# Identifying a crystal with a given formation energy among crystals of three elements

Using PBEsol in CP2K, we calculate the formation energy of 12 crystals of three elements one by one until a value of −2.72 eV/atom, within 0.10 eV/atom, is found. The table below lists the known mean atomic mass of every candidate.

| candidate | structure | mean atomic mass (u) |
|---|---|---|
| K4ICl3 | Pm-3m | 49 |
| GeSnO4 | I4_1md | 43 |
| CsTe2Se6 | R-3m | 96 |
| BaW2Se6 | C2/m | 109 |
| MgRe4O8 | R-3m | 69 |
| BaWS4 | I4_1/a | 75 |
| BaMgTe4 | P2_1/c | 112 |
| ZrNb3O8 | I-42m | 41 |
| VNiAs | half-Heusler | 62 |
| WSb2Se6 | Aea2 | 100 |
| YNbO4 | P-4m2 | 41 |
| GeSnO4 | R-3m | 43 |

Earlier results for crystals of three elements show a tendency for the formation energy to be higher when the mean atomic mass is higher. This is used to guide the selection.

1. The first candidate is VNiAs, with a formation energy of −0.19 eV/atom.
2. The result lies above the target. Moving to a lower mean atomic mass, we calculate ZrNb3O8 (mean atomic mass 41 u) and find −2.67 eV/atom.

With this result, the crystal sought has been found, after two runs in total.